The aim is to find the volume per atom at which the pressure of P (Pm-3m) reaches 12 GPa within 1 GPa. Each run uses revPBE in the unnamed plane-wave code. Only the settings 12.985, 13.576, 14.165 and 16.527 Å³ are available for calculation.

The search starts at 12.985 Å³, which gives 20 GPa.

The last result was too high. The relevant physical fact is that a smaller volume means a higher pressure. Accordingly, 14.165 Å³ was chosen next. This run gave 6 GPa.

A straight line through the last two runs reaches the target at about 13.66 Å³. The nearest available setting is 13.576 Å³, which gives 12 GPa.

With 12 GPa, the run at 13.576 Å³ meets the target of 12 GPa. The search used three runs.